Finding the biaxial strain in the (0001) plane that sets the strain normal to the plane of CoTe (NiAs type)

Question: at which biaxial strain in the (0001) plane does the strain normal to the plane of CoTe (NiAs type) reach 1.296 %, within 0.100 %? We answer this with PBE calculations in the unnamed plane-wave code. Only the settings -1.5, -0.75, +0.75 and +1.5 % are available for runs.

The search begins at +0.75 %, with a result of −0.571 %. So far the result is too low. From physics, a crystal that is stretched in a plane usually gets thinner across it. The next setting is chosen on the side this points to. −0.75 % gives 0.617 %. A linear estimate from the last two points puts the target near −1.61 %. We run −1.5 %, the closest setting. It gives 1.281 %. The result falls within the tolerance. The search is done, with three runs in total.

This table gathers all runs described so far. Each row is one run, in order.

| strain (%) | normal strain (%) |
|---|---|
| 0.75 | −0.571 |
| −0.75 | 0.617 |
| −1.5 | 1.281 |